We look for the strain along [001] under uniaxial stress at which Al (fcc) has a Fermi velocity of 14.50 ×10⁵ m/s. A deviation of up to 0.01 ×10⁵ m/s is accepted. Each run is a vdW-DF calculation with SIESTA 5.4.2. The list of possible settings is fixed: -2, -1, 0, +1 and +2 %. Runs at other settings are not possible.

The search begins at 0 %, with a result of 14.46 ×10⁵ m/s. We are below the target. With one point the direction is unclear, so the next run is at +1 %. It yields 14.50 ×10⁵ m/s. This value is close enough to the target of 14.50 ×10⁵ m/s. The search took two runs.